## Determination of the biaxial strain in its plane that yields a prescribed mean nearest-neighbour distance in BiTeI (single layer)

The biaxial strain in its plane at which the mean nearest-neighbour distance of BiTeI (single layer) reaches 3.093 Å, within 0.001 Å, is sought here by calculations with PBEsol+D3 in GPAW 26.7.0. The settings considered here are restricted to -0.75, 0, +0.75 and +1.5 %.

The search is begun at 0 %, where 3.087 Å is found. It is known that stretching a crystal usually moves its atoms apart. With the current value too low, the calculation was therefore repeated at +1.5 %, which yielded 3.098 Å. A straight line through the last two runs reaches the target at about +0.82 %. The nearest available setting, +0.75 %, gives 3.092 Å. With this value, the target of 3.093 Å is met within the tolerance, so the search was ended after three runs.